Looking for the biaxial strain in the (0001) plane that puts the volume per atom of Ti2CN (R-3m) at 9.74 Å³ to within 0.02 Å³, using GFN1-xTB calculations in tblite 0.8.0. The available settings are limited to 0, +1, +2 and +3 %, and the answer must be sought among these.

Run 1 at 0 % gives 9.51 Å³. The value so far is too low. Since stretching a crystal usually gives it more volume, the next run uses +2 %, which gives 9.74 Å³. That is within the tolerance, so the search stops here after two runs.